Finding a specified density of states near the Fermi level among crystals that contain ruthenium

The question is which of 8 crystals that contain ruthenium has a density of states near the Fermi level of 0.50 states/eV per atom, within 0.02 states/eV per atom. We calculate the density of states near the Fermi level for one candidate at a time, with r2SCAN+rVV10 in VASP 6.6.1. All structures come from a preceding relaxation carried out with PBE.

The table below lists the mean atomic mass of each candidate, which is already known.

```
candidate   structure  mean atomic mass (u)
Co3RuSi3Ge         R3                 54.34
RuO2           rutile                 44.36
Ru4SiGe         P-6m2                 84.17
Co2NiRu          Pmm2                 69.41
BaSrRu2O6      P4/mmm                 52.31
Al5Co2Ru3        P2/m                 55.60
PdRuSi          P-62m                 78.52
TiAlAgRu        F-43m                 70.95
```

Among crystals that contain ruthenium, a higher mean atomic mass mostly goes with a higher density of states near the Fermi level, as earlier results show. We use this to choose which candidate to calculate.

1. We start with Co2NiRu and obtain a density of states near the Fermi level of 0.99 states/eV per atom.
2. The value exceeds the target. A candidate with a lower mean atomic mass is RuO2 (44.36 u), and its result is 0.51 states/eV per atom.

That meets the target of 0.50 states/eV per atom, so the search stops with this crystal.